This section determines, by r2SCAN calculations in the unnamed code, the share of Pt replaced by Pd that brings the lattice parameter a of TiPtGe (half-Heusler) to 5.9392 Å with a tolerance of 0.0020 Å. The set of permitted settings is limited to 0, 25, 50, 75 and 100 %, and any run must use one of these.

At 0 %, the starting point, the result is 5.9473 Å. Next is 50 %, which gives 5.9328 Å. It was chosen because the first run, at an extreme of the range, gave a value above the target, so only one side of the range was left to search. On a linear estimate from the two most recent runs, the target lies near 28 %. A run at 25 %, the nearest available setting, gives 5.9402 Å. With this the target of 5.9392 Å is met to within tolerance, and no further runs are needed.